## Finding the pressure that gives Cu2WSe2S2 (Fmm2) a chosen mean nearest-neighbour distance

For Cu2WSe2S2 (Fmm2), the aim is a mean nearest-neighbour distance of 2.2916 Å, within 0.0008 Å. The pressure is varied, and each setting is calculated with PBE+D3(BJ) in GPAW. Calculations are available only at 0, 2, 4 and 6 GPa.

A first run at 0 GPa gives 2.2977 Å. So far the value is too high. The relevant fact is that pressure usually brings the atoms closer together. Accordingly, 2 GPa is tried next. Its result is 2.2913 Å. This meets the target of 2.2916 Å within the tolerance. Two runs were needed in total. Between the runs, the value would equal 2.2916 Å at roughly 1.91 GPa.